Screening crystals that contain tin by density

Our aim is a crystal with a density of 6.6 g/cm³, within 0.2 g/cm³, among 12 crystals that contain tin. We calculate candidates one after the other with PBEsol in GPAW. The table below lists the mean atomic mass of each candidate, which is already known.

\begin{tabular}{lrr}
\hline
candidate & structure & mean atomic mass (u) \\
\hline
CdSn3Te3Se & Pmmm & 116 \\
Sn2SN2 & P6\_3/mmc & 59 \\
KSnF3 & cubic perovskite & 43 \\
FeNiSn2 & P6/mmm & 88 \\
Si2SnN4 & Pm & 33 \\
MgSnSeS & R3m & 64 \\
HgSn3Te3Se & Amm2 & 127 \\
Sn3SeS2 & I4/mmm & 83 \\
LiMgPtSn & F-43m & 86 \\
SnSiO4 & Imm2 & 35 \\
Si12SnC3 & P3m1 & 31 \\
LaSn2O6 & I-42m & 52 \\
\hline
\end{tabular}

The choice follows a trend from earlier results for crystals that contain tin: where the mean atomic mass is higher, the density is mostly higher.

For LiMgPtSn, the first candidate, we get 8.7 g/cm³.

Too high. We therefore turn to LaSn2O6, whose mean atomic mass is lower at 52 u, and obtain 6.1 g/cm³.

By linear estimate from the last two results, the target lies near a mean atomic mass of 59 u. The closest remaining candidate, Sn2SN2 at 59 u, gives 6.7 g/cm³.

With this result the crystal matches 6.6 g/cm³, and the search stops after three runs.